## Screening crystals that contain phosphorus for band gap

Calculations with PBEsol in SIESTA, carried out for one candidate at a time, are used to find which of 13 crystals that contain phosphorus has a band gap of 0.60 eV within 0.04 eV. A relaxation with r2SCAN preceded these calculations and supplied the crystal structures.

The table below lists the candidates together with their known mean atomic mass.

| candidate | structure | mean atomic mass (u) |
|---|---|---|
| Sr2ZrHfP4 | Cmmm | 71.11 |
| Ga8As5P3 | P2 | 64.08 |
| Ru4GeP | P4mm | 84.65 |
| Al3B2As2P3 | R3m | 34.53 |
| MoP | Pnma | 63.46 |
| BP | wurtzite | 20.89 |
| GaIn5BiP5 | Pmm2 | 83.97 |
| Li14P2N6O3 | P-3 | 11.65 |
| Al5As2P2N | R3m | 36.07 |
| GaB3P4 | Cm | 28.26 |
| AlGa6P4N3 | R3m | 43.66 |
| Zn4Sn4Sb2AsP5 | P1 | 75.60 |
| AlGa3TlP5 | R3m | 59.54 |

Earlier calculations on crystals that contain phosphorus indicate that mean atomic mass and band gap mostly move in opposite directions: a higher mean atomic mass usually accompanies a smaller band gap. The candidates are chosen accordingly. The first candidate is Sr2ZrHfP4, with a band gap of 0.00 eV. Since the result is too low, AlGa3TlP5 is chosen next for its lower mean atomic mass (59.54 u). Its calculation yields 0.61 eV. With its result inside the tolerance, this crystal is the one sought, and no further candidates are examined.